Search over biaxial strain in the (0001) plane for a target mean nearest-neighbour distance of Ge3N4 (P31c)

Wanted is the biaxial strain in the (0001) plane at which the mean nearest-neighbour distance of Ge3N4 (P31c) comes to 1.834 Å, give or take 0.001 Å. The answer comes from calculations with r2SCAN in VASP 6.6.1. Runs are possible only at -2, -1, 0, +1 and +2 %.

The search starts at +1 %. The result is 1.840 Å.

So far the value is too high. It is known that stretching a crystal usually moves its atoms apart. This points to 0 % as the next setting. The result is 1.834 Å.

The result is close enough to the target. No further runs are needed.